# Searching crystals that contain vanadium for a target bulk modulus

Among 12 crystals that contain vanadium, we look for one with a bulk modulus of 89.5 GPa, to within 6.0 GPa. Candidates are calculated one after another with PET-OMat-S in UPET. Before the search, the volume per atom of each candidate is known from previous calculations, as listed below.

| candidate | structure | volume per atom (Å³) |
|---|---|---|
| TaVMo8Si3Ge3 | C2 | 14.81 |
| Ta3VC4 | C2/m | 10.77 |
| NbVIr2O8 | Cmm2 | 11.25 |
| VMoSi2C4 | P3m1 | 11.30 |
| TiV3Mo8 | P-4m2 | 16.43 |
| MgVN2 | P6_3/mmc | 9.23 |
| VSbC2 | P6_3mc | 14.32 |
| Hf3V2N5 | Immm | 10.69 |
| Hf2TiVO8 | Pm | 18.75 |
| VCr | CsCl type | 12.38 |
| VInSnC | P3m1 | 20.25 |
| TaNbV2O8 | Imm2 | 11.59 |

For crystals that contain vanadium, earlier results link volume per atom and bulk modulus: where the volume per atom is larger, the bulk modulus is mostly lower. This trend guides the choice. Starting with NbVIr2O8, the bulk modulus comes out as 221.6 GPa. The value exceeds the target. A crystal with a larger volume per atom is next, Hf2TiVO8 with 18.75 Å³, and it gives 90.1 GPa. That meets the tolerance. The search ends here after two runs.